# Picking one of the crystals of space group R-3m by its density

The search covers 13 crystals of space group R-3m, looking for a density of 4.8 g/cm³ within 0.2 g/cm³. I calculated the density for one candidate at a time, with CHGNet 0.3.0 in the chgnet package.

What we did know from the start is the mean atomic mass of each crystal:

```
candidate   mean atomic mass (u)
Na2Ni3SbO8                    34
ZrRuN2                        55
AlCu                          45
MnCoS2                        44
Cu3Ru2                        79
MgZnTe2                       86
Al4C3                         21
BaSrZrHfO6                    59
AuPt                         196
ScZn2Al3O8                    27
Zr4WC5                        61
Hf2Ti3N5                      57
GaAgO2                        52
```

Among crystals of space group R-3m, a higher mean atomic mass has mostly gone with a higher density in earlier results. I used that to guide the choice.

The search begins with Cu3Ru2. Its density is 10.1 g/cm³.

That is too high, so the next candidate should have a lower mean atomic mass: Al4C3, with a mean atomic mass of 21 u. It gives 2.9 g/cm³.

A linear estimate from the last two runs gives a mean atomic mass of roughly 36 u. The nearest crystal still available is Na2Ni3SbO8 (34 u), with a result of 4.7 g/cm³.

That is close enough to 4.8 g/cm³, so the search stops with this crystal.